The aim is to find the strain along [11-20] under uniaxial stress at which the volume per atom of Zn5SeS4 (R3m) reaches 19.632 Å³ within 0.010 Å³. Each run uses PET-OMAD-S in UPET 0.3.1. Only the settings -2.25, -1.5, -0.75 and 0 % are available for calculation.

At 0 %, the first run yields 19.830 Å³. The search has so far given a value that is too high. We used the fact that stretching a crystal usually gives it more volume to choose the next setting. That setting is -0.75 %. The result is 19.767 Å³. A linear estimate from the last two runs places the target near -2.36 %. The run at -2.25 %, the nearest available setting, gives 19.635 Å³. The deviation from 19.632 Å³ is within the tolerance. In total, the search took three runs.